Goal: among 11 crystals of space group Pm-3m, find one whose elastic constant C12 is 46.3 GPa within 4.0 GPa. Method: BEEF-vdW calculations in VASP 6.6.1, one candidate after another.

Earlier calculations give the mean nearest-neighbour distance of each candidate, as listed below.

```
candidate,mean nearest-neighbour distance (Å)
Y3InO,2.5984
Ca3GeO,2.5781
Ca3SiO,2.5635
Y3AlO,2.5644
Hf3CdN4,2.2987
Ti4C3N,2.1566
MgHf3N4,2.2516
Hf3CuN4,2.2481
Y3GaO,2.5532
Ba3InO,3.0036
Y3ScO,2.6419
```

To decide which candidate to try, we use what is known about crystals of space group Pm-3m. Earlier results show that those with a larger mean nearest-neighbour distance mostly have a lower elastic constant C12.

We start with Ca3SiO, which gives 24.3 GPa. The result is below the target. The next choice is a crystal with a smaller mean nearest-neighbour distance: Y3GaO, at 2.5532 Å. It gives 48.7 GPa. No further crystals need to be checked, because this result is within the tolerance. This crystal is the one that was looked for.